Target: a transverse strain of 0.78 % for PtIrRuMo3 (Amm2), within 0.07 %. Setting to vary: strain along [001] under uniaxial stress. Each value is calculated with PBEsol in VASP. The available settings are -2.4, -1.2, +1.2 and +2.4 %. No other values can be run.

First run: −1.2 %. Result: 0.36 %. The current result is too low. We know that a crystal that is stretched in one direction usually shrinks across it. So we move to −2.4 %. The result there is 0.79 %.

This is within the tolerance. The search ends after two runs. For exactly 0.78 %, interpolation gives a setting of about −2.37 %.